Here we search among 10 films that contain magnesium for one with a surface energy of 0.29 J/m², within 0.06 J/m². Each candidate is calculated in turn with MACE-MPA-0 in MACE 0.3.16.

From earlier calculations, the mean nearest-neighbour distance of each candidate is already known, and the table below lists these values.

<table>
<tr><th>candidate</th><th>crystal structure</th><th>film</th><th>mean nearest-neighbour distance (Å)</th></tr>
<tr><td>KMgSb(10-10)</td><td>P6_3mc</td><td>8.3 Å</td><td>3.01</td></tr>
<tr><td>MgPb(001)</td><td>Pmma</td><td>10.7 Å</td><td>3.22</td></tr>
<tr><td>Mg3Te2Se(10-10)</td><td>P6_3mc</td><td>11.7 Å</td><td>2.67</td></tr>
<tr><td>MgSnAs2(11-20)</td><td>R3m</td><td>6.4 Å</td><td>2.61</td></tr>
<tr><td>Mg3Zn2O5(010)</td><td>Immm</td><td>6.4 Å</td><td>2.13</td></tr>
<tr><td>Mg5CdO6(100)</td><td>C2/m</td><td>9.2 Å</td><td>2.07</td></tr>
<tr><td>MgGeN2(11-20)</td><td>P3m1</td><td>12.8 Å</td><td>1.88</td></tr>
<tr><td>MgZn4O5(100)</td><td>I-4</td><td>7.2 Å</td><td>1.95</td></tr>
<tr><td>MgGeO3(001)</td><td>C2/m</td><td>5.9 Å</td><td>1.91</td></tr>
<tr><td>Mg3ZnO4(010)</td><td>C2/m</td><td>4.5 Å</td><td>2.06</td></tr>
</table>

For films that contain magnesium, earlier results suggest that the surface energy is mostly lower where the mean nearest-neighbour distance is larger. We let this guide the search.

For the first candidate, Mg3Zn2O5(010), the calculation gives 0.75 J/m². Too high, so we move to a larger mean nearest-neighbour distance and try MgSnAs2(11-20) (2.61 Å). Its result is 0.47 J/m². A linear estimate from the last two results places the target near a mean nearest-neighbour distance of 2.92 Å. The closest remaining candidate is KMgSb(10-10), at 3.01 Å, which gives 0.34 J/m². Its value matches the target of 0.29 J/m² within the tolerance, so this is the crystal the search was meant to find.